We look among 11 crystals of space group Pmmm that contain silicon for a bulk modulus of 162.74 GPa within 3.00 GPa, calculating one candidate after another with PET-OMAD-S in UPET.

Earlier calculations give the formation energy of each candidate:

\begin{tabular}{lr}
\hline
candidate & formation energy (eV/atom) \\
\hline
HfNb3Si4 & -0.4410 \\
ZrMoSi2 & -0.3573 \\
ZrTiSiGe & -0.5843 \\
TiNbSiGe & -0.4489 \\
HfTi2NbSi4 & -0.5319 \\
Ti3TaSi4 & -0.5365 \\
ZrVPd2Si4 & -0.5816 \\
ZrTi7Si8 & -0.6132 \\
Pt10Si2SnPb & -0.4684 \\
HfWSiC & 0.2904 \\
Ti2SiGe & -0.5715 \\
\hline
\end{tabular}

Earlier results for crystals of space group Pmmm that contain silicon show that those with a higher formation energy mostly have a higher bulk modulus. This guides the choice.

The first candidate is ZrTi7Si8, with a bulk modulus of 130.03 GPa.

Too low. Next is ZrMoSi2, whose formation energy is higher (-0.3573 eV/atom). Result: 160.79 GPa.

This is the crystal sought. The search took two runs.